The task is to find the share of Sn replaced by W at which SnO2 (rutile) has a density of 9.6 g/cm³. A result within 0.2 g/cm³ counts. We use PBEsol in ABINIT. Keep in mind that we cannot pick any setting we like. Runs exist for 0, 25, 75 and 100 % and nothing else.

We start at 100 %. The result is 11.0 g/cm³. We started at the extreme setting. The value was too high. So we can only move in one direction, and 75 % comes next. It gives 9.6 g/cm³. That meets the tolerance. No further runs are needed.